Finding a crystal with a set change in volume per atom among copper-doped crystals that contain gold

This search covers 10 copper-doped crystals that contain gold. The target is a change in volume per atom of -0.214 %, with a tolerance of 0.050 %, and I calculate the candidates singly with PBEsol in VASP. For each candidate, the distance to the site's neighbours from earlier calculations is listed below.

<table>
<tr><th>candidate</th><th>crystal structure</th><th>defect</th><th>mean distance to neighbours (Å)</th></tr>
<tr><td>TiAu4</td><td>I4/m</td><td>Cu-doped, cell of 30 atoms</td><td>2.813</td></tr>
<tr><td>MgGaAu</td><td>P-62m</td><td>Cu-doped, cell of 27 atoms</td><td>2.655</td></tr>
<tr><td>AuPd</td><td>R-3m</td><td>Cu-doped, cell of 32 atoms</td><td>2.762</td></tr>
<tr><td>AuPt3</td><td>Cu3Au type</td><td>Cu-doped, cell of 32 atoms</td><td>2.740</td></tr>
<tr><td>AgAu</td><td>R-3m</td><td>Cu-doped, cell of 32 atoms</td><td>2.830</td></tr>
<tr><td>Ta6AgAu</td><td>Pm-3</td><td>Cu-doped, cell of 32 atoms</td><td>2.821</td></tr>
<tr><td>Zr3Au</td><td>Pm-3n</td><td>Cu-doped, cell of 32 atoms</td><td>3.027</td></tr>
<tr><td>Mg5Au</td><td>R32</td><td>Cu-doped, cell of 24 atoms</td><td>3.018</td></tr>
<tr><td>Au</td><td>fcc</td><td>Cu-doped, cell of 27 atoms</td><td>2.835</td></tr>
<tr><td>AuSb2</td><td>Pa-3</td><td>Cu-doped, cell of 24 atoms</td><td>2.652</td></tr>
</table>

Earlier results for copper-doped crystals that contain gold indicate that the change in volume per atom tends to be larger when the distance to the site's neighbours is larger, so I chose candidates with this in mind.

Starting with Cu-doped AuPt3, I get -1.010 % for the change in volume per atom. The value is below the target. I therefore chose Cu-doped Mg5Au, with its larger distance to the site's neighbours of 3.018 Å, and got -0.186 %. With this result, I have found the crystal I was looking for, after two runs.